Screening crystals of space group R3 for a chosen mean nearest-neighbour distance

Here the question was which of 15 crystals of space group R3 reaches a mean nearest-neighbour distance of 2.53 Å, to within 0.03 Å. The candidates were done one after another with r2SCAN+D3(BJ) in the unnamed code.

What we did know from the start is the mean atomic mass of each crystal:

```
candidate    mean atomic mass (u)
NaLiNb2O6                   31.17
Zr3Se5S                     77.84
Mg2TiSnO6                   31.12
GaIn3O6                     51.02
AlGa4InP6                   50.54
Al3GaIn4S12                 49.73
Mg2SiGeSe6                  62.32
Sc3Ga2InN6                  39.43
MgTiZnSnO6                  35.23
CaMgSn2O6                   39.78
Al3GaIn4O12                 40.10
Ti2AlCuO6                   28.23
Mg6Se5S                     47.73
Zn2SiSnO6                   37.35
Mg2SiSnO6                   29.14
```

For crystals of space group R3, earlier results suggest a trend: the mean atomic mass and the mean nearest-neighbour distance tend to rise together, so those with a higher mean atomic mass mostly have a larger mean nearest-neighbour distance. This guides which one to pick.

The first candidate is Mg2TiSnO6, and its mean nearest-neighbour distance comes out at 1.97 Å. Too low, so the next choice is a crystal whose mean atomic mass is higher. That is GaIn3O6, at 51.02 u, and it comes out at 2.04 Å. The value is too low. Going to a higher mean atomic mass leads to Zr3Se5S at 77.84 u, which gives 2.63 Å. Too high, so the next choice is a crystal whose mean atomic mass is lower. That is Mg2SiGeSe6, at 62.32 u, and it comes out at 2.50 Å. This crystal is the answer, since its result is within the tolerance of the target.